This section looks for the strain along [1-100] under uniaxial stress that gives WS2 (P6_3/mmc) a volume per atom of 17.17 Å³, allowing a tolerance of 0.02 Å³. The calculations were carried out with GFN1-xTB in tblite. In practice, runs were possible at the following settings and no others: -1.5, -0.75, 0, +0.75 and +1.5 %.

The first run, at 0 %, gives 17.08 Å³. It is known that stretching a crystal usually gives it more volume. As the result up to this point was too low, this pointed towards +0.75 %, which gave 17.16 Å³. This is close enough to 17.17 Å³ to meet the tolerance, and so the search ended.